This search aimed to find the biaxial strain in the (010) plane that brings the minimum direct gap of NbPb2BiO6 (Amm2) to 2.74 eV, within 0.01 eV. All runs used mBJ in VASP 6.6.1. Before these calculations, all structures had already been relaxed with r2SCAN. Only the settings -3, -2, -1 and 0 % were available for the runs.

At 0 %, the first calculation gave 2.57 eV.

After the first run at the end of the range gave too low a value, the only settings left were on one side of it. We ran -2 % next. The result was 2.74 eV.

The value was within the tolerance, so we stopped after two runs.